At which pressure does the band gap of Ta3VO10 (Pm) reach 1.17 eV, within 0.02 eV? Calculations with LDA in VASP 6.6.1 answer this. Calculations are available only at the following settings: 0, 3, 6 and 12 GPa.

We start at 0 GPa and obtain 1.08 eV. Since the first run already sat at one end of the range of settings and its value was too low, the remaining candidates all lie on one side of it. Of these, 3 GPa comes next, and it gives 1.18 eV. With this, the target of 1.17 eV is met within the tolerance, and the search is complete. For exactly 1.17 eV, interpolation between the runs gives about 2.70 GPa.